### Locating the biaxial strain in the (001) plane at which PtIrSiGe (Pm) attains a target density

At which biaxial strain in the (001) plane does the density of PtIrSiGe (Pm) come to 12.756 g/cm³, within 0.040 g/cm³? This question is addressed by PBE calculations performed with VASP 6.6.1. The settings considered here are limited to -3, -1.5, 0, +1.5 and +3 %.

A first run is performed at 0 % and gives 12.935 g/cm³. The result to date is too high. It is established that stretching a crystal usually lowers its density, so the search continues with +3 %, for which a value of 12.552 g/cm³ is obtained. From a linear estimate through the last two points, the target should lie at roughly +1.4 %. At +1.5 %, the closest available setting, we obtain 12.739 g/cm³. The target is reproduced within the tolerance, and the search terminates at this point.